### Which of the films with (11-20) faces that contain sulfur has the ionisation energy we want

Calculations with PBE in the unnamed plane-wave code, made one candidate at a time, are used to find which of 12 films with (11-20) faces that contain sulfur reaches an ionisation energy of 5.928 eV, within 0.060 eV.

The mean nearest-neighbour distance of every candidate is known from earlier calculations and is listed here.

| candidate | crystal structure | film | mean nearest-neighbour distance (Å) |
|---|---|---|---|
| Cd3Hg2Se2S3(11-20) | R3m | 4.3 Å | 2.5131 |
| CdHgTeS(11-20) | R3m | 4.5 Å | 2.5725 |
| Cd2Hg2SeS3(11-20) | P3m1 | 8.5 Å | 2.5286 |
| Cd4SeS3(11-20) | P3m1 | 10.6 Å | 2.5358 |
| Mg2Zn8S5O5(11-20) | – | 8 Å, O at the surface | 2.0440 |
| SnPbSeS(11-20) | R3m | 8.5 Å | 2.7199 |
| CdS(11-20) | wurtzite | 6.3 Å | 2.5014 |
| NaNdS2(11-20) | R-3m | 4.1 Å | 2.6582 |
| Hg5Te2S3(11-20) | R3m | 8.8 Å | 2.5574 |
| Zn3CdSe2S2(11-20) | P3m1 | 6.0 Å | 2.3821 |
| ZnHg4S5(11-20) | R3m | 4.2 Å | 2.4306 |
| Ga2S3(11-20) | R-3c | 12.4 Å | 2.2916 |

Among films with (11-20) faces that contain sulfur, a larger mean nearest-neighbour distance has usually gone together with a lower ionisation energy. That pattern steers the search. The first candidate is ZnHg4S5(11-20), with an ionisation energy of 5.732 eV. To bring the value up, the next choice has a smaller mean nearest-neighbour distance: Zn3CdSe2S2(11-20), at 2.3821 Å, giving 5.926 eV. This is the crystal being sought, so the search ends here.